Calculations with HSE06@PBE in GPAW are used to find the strain along [11-20] under uniaxial stress at which GaInO3 (R3c) has a minimum direct gap of 3.31 eV, within 0.01 eV. These calculations start from structures relaxed with another method, PBEsol. The set of permitted settings is limited to -0.8, 0, +0.8 and +1.6 %.

The first run, at 0 %, gives 3.38 eV. Too high, but a single run cannot show which way to move. The second run, at +0.8 %, yields 3.35 eV.

The last two runs define a straight line that meets the target at about +1.87 %. The nearest possible setting, +1.6 %, yields 3.31 eV. With this result inside the tolerance, the workflow finishes after three runs.